# Search over share of Ga replaced by Sn for a chosen lattice parameter a in Ga3Pt2 (P-3m1)

Aim: find the share of Ga replaced by Sn at which Ga3Pt2 (P-3m1) has a lattice parameter a of 4.33 Å, within 0.01 Å. Calculations with PET-OMat-S in UPET. Only the following settings are open for runs: 0, 5.56, 11.11 and 16.67 %.

Starting at 0 %, the result is 4.31 Å.

The starting setting was the end of the available range, and its value was too low. The search can move in one direction only. Next: 11.11 %, giving 4.36 Å.

Straight-line estimate: 4.4 %. Next run at the nearest available setting, 5.56 %. Result 4.33 Å.

That meets the target 4.33 Å within tolerance. Search stopped after three runs.